**Screening of crystals of space group P3m1 for a target transverse speed of sound**

This record covers a search among 10 crystals of space group P3m1 for a transverse speed of sound of 0.8 km/s within 0.1 km/s. The transverse speed of sound of each candidate was calculated individually, using PET-OMat-S in UPET 0.3.1. The candidates and their known mean atomic mass were as follows.

```
candidate    mean atomic mass (u)
Zn3Cd3TeS5                     68
VSi3C4                         23
CoNi3SiGe                      56
Al2GaSbAs2                     66
CdPbTeSe                      132
GePb3C2                       120
Al4Ga2SbAs5                    62
CoNi4Cu2Pt                     77
TiAl3Co                        38
Cd3HgTe2Se2                   119
```

The candidates were ordered using a trend found in earlier results for crystals of space group P3m1: those with a higher mean atomic mass mostly had a lower transverse speed of sound. The first candidate was VSi3C4, with a transverse speed of sound of 5.8 km/s. The value was above the target. CdPbTeSe followed, with a higher mean atomic mass of 132 u, and yielded 0.8 km/s. This crystal matched the requirement, and the search ended after two runs.